Of 14 crystals of space group C2/m, one was sought with a mean nearest-neighbour distance of 2.02 Å, within 0.04 Å. The mean nearest-neighbour distance was calculated candidate by candidate, using PBE in the unnamed code. The table gives the known mean atomic mass of every candidate.

```
candidate   mean atomic mass (u)
Cd4Pd3                     109.8
HfNbAl6                     54.2
ZrHfO4                      55.6
Ni12PdPt2                   80.1
Sc3GaIn2N6                  43.2
La4NiPdO8                   60.6
Cu3AuSn4                   107.8
Y2Si2O7                     31.5
Al2Ga3Fe5                   54.2
ZrHfCN                      73.9
Si3C                        24.1
Pb7SeS6                    123.0
FeCo                        57.4
Si3GeO8                     23.7
```

Previous results for crystals of space group C2/m had shown that the mean nearest-neighbour distance was mostly larger where the mean atomic mass was higher. This was used to pick candidates. Run 1 was on ZrHfO4. The mean nearest-neighbour distance came to 2.08 Å. Above target, so the search went to HfNbAl6, whose mean atomic mass of 54.2 u is lower. Result: 2.74 Å. HfNbAl6 went the wrong way, against the rule of thumb. The mean atomic mass evidently did not decide the result alone. Continued. Result too high. Moved to a lower mean atomic mass with Si3C (24.1 u): 2.02 Å. That matched the target of 2.02 Å within the tolerance, and the search among crystals stopped here.